This search covers 13 crystals of four elements. The target is an effective electron mass of 0.342 mₑ, within 0.020 mₑ. PBE calculations in SIESTA 5.4.2 are run for one candidate at a time. Structural relaxation was done separately, using r2SCAN. Earlier calculations give the minimum direct gap for every candidate. The following table lists them.

\begin{tabular}{lrr}
\hline
candidate & structure & minimum direct gap (eV) \\
\hline
La4LuSc3O12 & P-1 & 3.8 \\
YZrNO2 & Pmma & 1.1 \\
AlB2PN2 & I-4m2 & 1.4 \\
NaCa4AsO3 & P-6m2 & 1.1 \\
Cd2HgSeS2 & Cm & 0.5 \\
Mg2SiSnO6 & R3 & 3.8 \\
RbCa4AsO3 & P-6m2 & 1.8 \\
KCa4AsO3 & P-6m2 & 1.7 \\
CsCa4AsO3 & P-6m2 & 2.0 \\
LaZrNO2 & Pmma & 1.4 \\
YScIn2N4 & P4mm & 0.6 \\
HfSnSO2 & P4/mmm & 0.7 \\
Zr2Pb4Sb2O13 & Imm2 & 2.1 \\
\hline
\end{tabular}

Earlier results for crystals of four elements show that those with a larger minimum direct gap mostly have a larger effective electron mass. This trend guides the choice of candidates.

First, YScIn2N4 is calculated. The result is 0.297 mₑ. This is too low. A crystal with a larger minimum direct gap is next: HfSnSO2, with 0.7 eV. It gives 0.125 mₑ. The result for HfSnSO2 moved away from the target, against the rule of thumb. So minimum direct gap is not all that counts. To raise the result, a candidate with a larger minimum direct gap is selected: AlB2PN2 (1.4 eV), giving 0.361 mₑ. This is the crystal that was looked for. No further candidates need to be checked.